I look for the biaxial strain in its plane at which the mean nearest-neighbour distance of Mg2SnBr6 (single layer) comes to 2.709 Å, within 0.001 Å, using PBEsol in GPAW. Runs were possible only at -1.6, -0.8, 0, +0.8 and +1.6 %, so the answer is limited to these settings.

The run at 0 % comes first and gives 2.704 Å. The value so far is too low. Since stretching a crystal usually moves its atoms apart, I moved to +0.8 %, which gave 2.709 Å. This falls within the tolerance, so I ended the search.